For In6Se7 (P2_1/m), the question is at which strain along [010] under uniaxial stress the transverse strain reaches 0.237 %, within 0.050 %. Calculations with r2SCAN in VASP answer it one run at a time. It helps to keep in mind that the calculations cover just -1.6, -0.8, +0.8 and +1.6 %, and nothing beyond these settings.

A first calculation at +1.6 % yields -0.505 %. It is known that a crystal that is stretched in one direction usually shrinks across it. Because the result obtained so far is too low, the next run uses +0.8 %, and it yields -0.251 %. If the result changed in a straight line, the target would lie at about -0.74 %. The run at -0.8 %, the nearest available setting, gives 0.258 %. With this, the target of 0.237 % is met within the tolerance, and no further runs are needed.